At what strain along [001] under uniaxial stress does the transverse strain of Sr2TiBr2N2 (I4/mmm) come to 0.052 %, within 0.010 %? To answer this, we ran calculations with PBEsol in VASP at a sequence of settings. Our runs are restricted to -1.6, -0.8, +0.8 and +1.6 %, which means any answer must come from among these points.

The search opened with a run at +1.6 %, which gave −0.093 %.
Since a crystal that is stretched in one direction usually shrinks across it, and the value found so far was too low, the search shifted to −0.8 %, where the result was 0.058 %.
That is close enough to the target of 0.052 %, and no further runs were needed.
Interpolating between the runs, we estimate that exactly 0.052 % would be reached at about −0.705 %.